Which of 12 films that contain lithium had an electron affinity of 4.0 eV, within 0.1 eV? To find out, we calculated the electron affinity of one candidate at a time, using PBEsol in GPAW. Before starting, we collected the band gap of every candidate from earlier calculations, as shown in the following table.

| candidate | crystal structure | film | band gap (eV) |
|---|---|---|---|
| LiH(110) | rock salt | 7.0 Å | 2.69 |
| Li4PCl(11-20) | R-3m | 8.4 Å | 1.35 |
| NaLiCl2(110) | P4/mmm | 10.7 Å | 5.35 |
| Li3AuS2(010) | Ibam | 11.2 Å | 2.06 |
| LiCl(001) | rock salt | 10.1 Å | 5.89 |
| LiSbTe2(11-20) | R-3m | 8.5 Å | 0.60 |
| Li2BrCl(11-20) | P3m1 | 16.0 Å | 5.13 |
| LiGaTe2(11-20) | R3m | 6.5 Å | 1.04 |
| LiAgCl2(001) | – | 11 Å, Li at the surface | 1.89 |
| Li4BrCl3(010) | C2/m | 5.5 Å | 4.34 |
| Na3LiS4(11-20) | P-6m2 | 8.6 Å | 1.25 |
| LiGaSeS(100) | Pmn2_1 | 5.8 Å | 1.93 |

We used a trend seen in earlier results for films that contain lithium: those with a larger band gap mostly had a smaller electron affinity. This guided which candidate we picked.

As the first candidate we took Na3LiS4(11-20). The result was 2.9 eV. The result was below the target. We therefore picked LiSbTe2(11-20), with a smaller band gap of 0.60 eV, and got 4.1 eV. This was the crystal we had been looking for, so the search stopped here.